**CdS (zinc blende): finding the strain along [110] under uniaxial stress that gives a chosen mean nearest-neighbour distance**

The question is which strain along [110] under uniaxial stress gives CdS (zinc blende) a mean nearest-neighbour distance of 2.5202 Å, to within 0.0004 Å. I answered it with PBEsol calculations in VASP. Runs are only available at -2, -1, 0, +1 and +2 %.

Starting at 0 %: 2.5257 Å. The value is too high, and since stretching a crystal usually moves its atoms apart, the next run uses -1 %. It gives 2.5227 Å. Drawing a straight line through the last two results gives about -1.8 %. At -2 %, the closest setting, the result is 2.5201 Å. That meets the target of 2.5202 Å within the tolerance, so no further runs are needed.